Which of 11 crystals of three elements has a maximum zone-centre phonon frequency without LO shift of 403.12 cm⁻¹, within 30.00 cm⁻¹? To find out, we calculate the maximum zone-centre phonon frequency without LO shift of one candidate after another with PBE in VASP.

Previous calculations have established the mean nearest-neighbour distance of each candidate. These values are collected here.

| candidate | structure | mean nearest-neighbour distance (Å) |
|---|---|---|
| KSbSe2 | P2/c | 2.7766 |
| KLiTe2 | P6_3/mmc | 3.0604 |
| HfSiO4 | Cmmm | 1.8621 |
| ZrTiO4 | I4_1/amd | 1.8642 |
| Li8TiO6 | R-3 | 1.9399 |
| BaLi2I4 | P-42m | 2.8909 |
| ZnSn2S3 | P3m1 | 2.5236 |
| NaH2N | Fddd | 1.3847 |
| K2PdCl6 | Fm-3m | 2.6031 |
| BiVO4 | Cmmm | 1.9613 |
| Co2NiSi6 | I4/mmm | 2.3131 |

The choice of candidates is guided by earlier results for crystals of three elements, in which a larger mean nearest-neighbour distance mostly came with a lower maximum zone-centre phonon frequency without LO shift. The first candidate is K2PdCl6, and its maximum zone-centre phonon frequency without LO shift comes out as 328.10 cm⁻¹. The result lies below the target. We therefore move to a smaller mean nearest-neighbour distance and calculate ZnSn2S3 (2.5236 Å), which yields 329.80 cm⁻¹. This is too low, so a crystal with a smaller mean nearest-neighbour distance is next: BiVO4, whose mean nearest-neighbour distance is 1.9613 Å. It gives 665.56 cm⁻¹. Following a straight line through the last two results, the target should lie near a mean nearest-neighbour distance of 2.4008 Å. The closest remaining candidate, Co2NiSi6 at 2.3131 Å, gives 397.70 cm⁻¹. The search is complete after four runs, with this crystal as the result.